### Minimum direct gap of Sb2S3 (single layer) as a function of strain along a shortest lattice vector under uniaxial stress

We asked at which strain along a shortest lattice vector under uniaxial stress the minimum direct gap of Sb2S3 (single layer) reaches 0.945 eV, to within 0.005 eV, and answered this with PBE calculations in VASP 6.6.1. Runs could be performed only at 0, +1.2, +2.4 and +4.8 %.

The first run, at 0 %, gives 1.050 eV.

Because the first run was made at an extreme setting and its value came out too high, the search can move in one direction only. With +1.2 %, the result is 1.038 eV.

The last step went in the right direction but not far enough, so the next run goes further, to +4.8 %. It gives 0.944 eV.

With this, the target of 0.945 eV is met within the tolerance, and the search is finished after three runs.